### Finding a crystal with a target band gap among crystals of 5 elements

This search runs through 13 crystals of 5 elements, one PBE0 calculation in VASP at a time, until a band gap of 3.868 eV, within 0.200 eV, turns up. A prior relaxation with PBEsol fixes the crystal structures used here.

The search can draw on the mean atomic mass, known for all candidates and listed below.

| candidate | structure | mean atomic mass (u) |
|---|---|---|
| ZrHfPdPtSi2 | Pmc2_1 | 104.6 |
| BaMgZrHfO6 | Pmmm | 52.7 |
| Cs6YSc2As3Se3 | P-62m | 95.9 |
| NaSrHfBiO6 | F-43m | 59.4 |
| NaLiTa2Ge2O10 | C2 | 43.6 |
| ZrHf2Si4SnO16 | P-4m2 | 39.0 |
| Zn3CdHg2Te3Se3 | P31m | 110.8 |
| CsRbYTlCl6 | F-43m | 72.4 |
| Li4Al2Ga2Te5Se3 | P1 | 68.5 |
| Sr3CaHf2Sn2O12 | P-4 | 54.5 |
| Al3In5Sb6AsP | Pm | 93.2 |
| BaCaZrHfO6 | Pmmm | 54.3 |
| Zn3CdSiSnO8 | R3m | 41.7 |

In earlier results for crystals of 5 elements, candidates whose mean atomic mass is higher mostly have a band gap that is smaller. This guides which one the search tries.

The first candidate is NaLiTa2Ge2O10, and its band gap comes out at 5.788 eV. That is too high, so we pick a crystal with a higher mean atomic mass: NaSrHfBiO6, with 59.4 u. It gives 3.970 eV. This crystal fits the target, and the search finishes after two runs.